This search looks for the strain along [100] under uniaxial stress that gives AlGaIn2N4 (Cm) a band gap of 0.79 eV, within 0.01 eV. All runs use BLYP in SIESTA 5.4.2. Relaxation of the structures preceded these runs and used PBE. Calculations can be done for 0, +0.75, +1.5 and +2.25 % and for no other settings.

First setting 0 %. The value comes out as 0.91 eV.
Run one was at an extreme setting. The value was above the target. Only one direction is left to search. +0.75 % was tried next. Result: 0.87 eV.
By a straight line through the last two results, the target lies near +2.25 %. +2.25 % is the closest setting available. It yields 0.79 eV.
This lies within the tolerance. The search ends.